Calculations with SIESTA 5.4.2 at the WC level are applied to 10 crystals that contain manganese, one at a time, to find a crystal whose maximum atomic spin moment is 2.276 μB within 0.070 μB. Structural relaxation preceded the calculations and was performed with PBE. Previous calculations have established the density of states near the Fermi level for each candidate, and the table that follows gathers these results.

| candidate | structure | DOS within 0.2 eV of the Fermi level (states/eV per atom) |
|---|---|---|
| Mn2ZnAu | P4/mmm | 0.56 |
| Ta3Mn3Sb2 | Pmm2 | 0.65 |
| Mn2BiSb | P-6m2 | 0.51 |
| Mn2GaAg4Si | R-3m | 0.32 |
| MnNiTeSe | P3m1 | 0.46 |
| MnFe3 | Cmmm | 0.98 |
| MnFe3 | P2/m | 1.01 |
| NbMnP2 | P-3m1 | 0.57 |
| MnFe3Pt4 | I4/mmm | 0.90 |
| MnPd | R-3m | 0.72 |

The choice of candidates was guided by earlier results for crystals that contain manganese, in which a higher density of states near the Fermi level is mostly accompanied by a smaller maximum atomic spin moment.

Calculated first, Mn2BiSb has a maximum atomic spin moment of 3.622 μB. As the result exceeds the target, the search turns to a crystal with a higher density of states near the Fermi level, namely MnFe3Pt4 (0.90 states/eV per atom), and obtains 3.587 μB. Because the last value is too high, MnFe3 (P2/m) is chosen next for its higher density of states near the Fermi level of 1.01 states/eV per atom, yielding 2.255 μB. As this result meets the target within the tolerance, this crystal is the one being looked for, and the search was complete after three runs.